# Films with (11-20) faces: screening by ionisation energy

Which of 9 films with (11-20) faces has an ionisation energy of 4.87 eV, within 0.06 eV? To answer this, the ionisation energy is computed for each candidate in turn, with PBE in VASP 6.6.1. The crystal structures were relaxed beforehand with LDA, a different method from the one used for these values. For each candidate, the band gap has been determined in earlier calculations:

```
candidate          crystal structure             film  band gap (eV)
Pb3TeSeS(11-20)                 P3m1            8.6 Å           1.03
NaCNO(11-20)                     R3m            5.2 Å           4.40
Al2CO(11-20)                   P-6m2            6.9 Å           2.38
MgGeO3(11-20)                    R-3            4.9 Å           2.81
Si2Ge3Sn(11-20)                 P3m1  8.0 Å, H-capped           1.16
SiGe2C(11-20)                    R3m            3.5 Å           0.71
MgSnSeS(11-20)                   R3m            5.9 Å           1.66
Ge2SnTe2Se(11-20)               P3m1            6.2 Å           0.31
MgSnTeS(11-20)                   R3m           18.3 Å           0.47
```

The choice was guided by a trend found in earlier results for films with (11-20) faces: where the band gap is larger, the ionisation energy is mostly higher as well.

Starting with NaCNO(11-20), the calculated value is 5.90 eV.

This result is too high, so a crystal with a smaller band gap is taken next: Al2CO(11-20), with 2.38 eV. It gives 5.21 eV.

A straight line through the last two results puts the target at a band gap of about 1.38 eV. Of the remaining candidates, Si2Ge3Sn(11-20) comes nearest, with 1.16 eV, and gives 4.50 eV.

The straight line through the two latest results indicates a band gap of about 1.80 eV. Among those left, MgSnSeS(11-20), at 1.66 eV, is nearest. It yields 4.83 eV.

MgSnSeS(11-20) meets the target with 4.83 eV, after four runs.